**Locating a specified defect formation energy among boron interstitials**

Candidates: 8 boron interstitials. The defect formation energy of each is calculated in turn with MACE-MPA-0 in MACE 0.3.16 until one reaches 2.8 eV within 0.1 eV. For each candidate, maximum shift of a host atom is already available from earlier calculations:

| candidate | crystal structure | defect | max. shift of a host atom (Å) |
|---|---|---|---|
| Ni | fcc | B interstitial, cell of 28 atoms | 0.1 |
| CoNi3Si8 | Pmmm | B interstitial, cell of 25 atoms | 0.5 |
| LaB6 | Pm-3m | B interstitial, cell of 29 atoms | 0.8 |
| TaNbN | P31m | B interstitial, cell of 28 atoms | 0.1 |
| FeNi | P4/mmm | B interstitial, cell of 33 atoms | 0.2 |
| Co2Si | Pnma | B interstitial, cell of 25 atoms | 0.3 |
| BPO4 | I-4 | B interstitial, cell of 31 atoms | 1.5 |
| ZrTiN2 | R-3m | B interstitial, cell of 33 atoms | 1.3 |

The choice of candidate follows a trend seen in earlier results for boron interstitials. There, a larger maximum shift of a host atom mostly comes with a higher defect formation energy.

The first candidate is the B interstitial in LaB6, with a defect formation energy of 3.5 eV. To bring the value down, a crystal with a smaller maximum shift of a host atom is taken: the B interstitial in CoNi3Si8, at 0.5 Å. Its result is 3.0 eV. Joining the last two results by a straight line gives a maximum shift of a host atom of roughly 0.4 Å for the target. The closest candidate left is the B interstitial in Co2Si, with 0.3 Å. It gives 1.5 eV. After three runs, the search ends with no crystal found. On the evidence and the guiding rule, the required maximum shift of a host atom lies between 0.3 Å and 0.5 Å, and no remaining candidate has a maximum shift of a host atom in that range. The nearest value obtained was that of the B interstitial in CoNi3Si8, 3.0 eV.